Using rigid-ion Morse in LAMMPS 22 Jul 2025, I searched for the biaxial strain in the (0001) plane at which the calculated density of Zn2GeSnO6 (R3) equals 6.73 g/cm³ to within 0.01 g/cm³. Calculations can be carried out only at the following settings: -1.6, -0.8, 0, +0.8 and +1.6 %.

My first run used 0 % and gave a value of 6.80 g/cm³.
Given that stretching a crystal usually lowers its density, and that the value so far was too high, the appropriate next setting was +0.8 %. At this setting I found 6.73 g/cm³.
This is close enough to 6.73 g/cm³ to fall within the tolerance, so no further runs were needed.